In this protocol the biaxial strain in the (110) plane is varied until the density of InCuTe2 (I-42d), calculated with PBE+D4 in CP2K 2026.2, matches 5.803 g/cm³ within 0.008 g/cm³. The setup permits computations at 0, +0.75, +1.5 and +2.25 %, and no further settings are included in the series.

The first run, at 0 %, gives 5.909 g/cm³. As the current result is too high and stretching a crystal usually lowers its density, the search continues on the side this indicates, with +0.75 %. That run gives 5.858 g/cm³. Drawing a straight line through the two most recent results, we estimate that the target is reached near +1.56 %. We therefore run at +1.5 %, the closest available setting, and obtain 5.806 g/cm³. Since this falls inside the tolerance, the search ends, after three runs in total.